The task: find the share of In replaced by Al at which GaIn3Sb2As2 (Pmm2) has a lattice parameter a of 4.189 Å, give or take 0.009 Å. Calculations with PBEsol, run in VASP, will answer it. Keep in mind that runs can only be done at the following settings: 0, 33.3, 66.7 and 100 %.

The first calculation, at 33.3 %, gives 4.292 Å. This value is above the target, and one point alone does not show the direction to move. A second run at 100 % gives 4.187 Å. This result is close enough to the target of 4.189 Å, and the search stops here after two runs. To hit 4.189 Å exactly, interpolation between the runs points to a setting of about 98.7 %.